This search asks at which share of P replaced by N InP (zinc blende) reaches a lattice parameter a of 5.886 Å, within 0.040 Å. VASP with PBEsol supplies the values. Only the settings 0, 25, 50, 75 and 100 % are available for a run, and the search stays within them.

We start at 50 % and obtain 5.431 Å.

Too low, and with only one run we cannot yet choose a direction. At 100 %, the second run yields 4.989 Å.

The direction is wrong, so we switch sides and calculate at 25 %. The result is 5.653 Å.

We continue in the same direction to 0 %, since the last step did not go far enough. The result is 5.878 Å.

The result falls within the tolerance, which completes the search.